## Choosing the biaxial strain in the (010) plane to tune the volume per atom of HfO2 (P2_1/c)

Question: which biaxial strain in the (010) plane gives HfO2 (P2_1/c) a volume per atom of 11.263 Å³, to within 0.010 Å³? Runs with UPET 0.3.1 at the PET-OMAD-S level settle it. The possible settings are -1, -0.5, 0, +0.5 and +1 %, and no others.

The first run, at 0 %, gives 11.329 Å³. So far the result is too high, and stretching a crystal usually gives it more volume. The search therefore moves to −1 %, with 11.186 Å³.

A linear estimate from the last two runs puts the target at about −0.46 %, so we run the closest setting, −0.5 %, and get 11.258 Å³. That matches 11.263 Å³ within tolerance, so the search stops here, after three runs.